### Screening crystals that contain scandium by effective hole mass

Which of 11 crystals that contain scandium attains an effective hole mass of 2.03 mₑ, within a tolerance of 0.07 mₑ? Candidates are calculated in turn, at the LAK level in VASP. Earlier calculations give the band gap of each candidate, as listed in the table below.

| candidate | band gap (eV) |
|---|---|
| ScTlS2 (P6_3/mmc) | 1.4 |
| KScTi2O6 (Amm2) | 2.8 |
| ScZnAlSnN4 (Pm) | 1.4 |
| ScNbO4 (P-4m2) | 2.3 |
| KScTeS (R3m) | 1.2 |
| YScIn2N4 (Cm) | 1.8 |
| ScAl2B3N6 (P31m) | 4.2 |
| ScNbSi2O8 (I-4m2) | 3.3 |
| ScTaO4 (P-4m2) | 3.2 |
| ScBN2 (P3m1) | 2.6 |
| ScTaO4 (Cmmm) | 3.1 |

Among crystals that contain scandium, a larger band gap has generally gone together with a larger effective hole mass in earlier results. The search makes use of this.

First in line is ScZnAlSnN4, with a calculated effective hole mass of 0.59 mₑ. To raise the result, a candidate with a larger band gap is needed, and ScNbSi2O8 (3.3 eV) is calculated next, giving 2.48 mₑ. The two most recent results, taken as lying on a straight line, indicate a band gap of approximately 2.8 eV. KScTi2O6, with 2.8 eV, is closest to this and yields 1.65 mₑ. Joining the last two results by a straight line suggests a band gap near 3.0 eV. Among those left, ScTaO4 (Cmmm) (3.1 eV) is the nearest and gives 2.08 mₑ. This is the crystal that was looked for, and no further candidates need be examined.